This search targets a maximum zone-centre phonon frequency without LO shift of 609 cm⁻¹, within 1 cm⁻¹, for Mg2ZnO3 (P-3m1), varying the strain along [0001] under uniaxial stress. All runs use PBE in VASP 6.6.1. Runs can be performed at -3.6, -2.4, -1.2 and 0 %, and at no other setting.

The search starts at -1.2 %, with a result of 604 cm⁻¹. Being too low, and with the direction not yet known from one run, the result calls for a second run at -3.6 %. This gives 610 cm⁻¹.

The deviation from the target is within the tolerance. The search therefore ends. Between the runs, the interpolated setting for exactly 609 cm⁻¹ is about -3.20 %.